Exercise: at which biaxial strain in the (001) plane does the band gap of Ge2SiN4 (I-42d) reach 2.94 eV, within 0.02 eV? Calculations with PBE+D3 in CP2K answer this. Structures: relaxed with PBEsol before the calculations reported here. The search is restricted to -3.6, -2.4, -1.2 and 0 %, since no other settings can be run.

Start at 0 %: the result is 2.52 eV.
Since the first run sat at the end of the range and came out too low, the search can move in one direction only. Step: -2.4 %, giving 2.82 eV.
By a straight line through the last two runs, the target lies at about -3.4 %. Running -3.6 %, the closest available, yields 2.94 eV.
This matches 2.94 eV within the tolerance, which ends the search.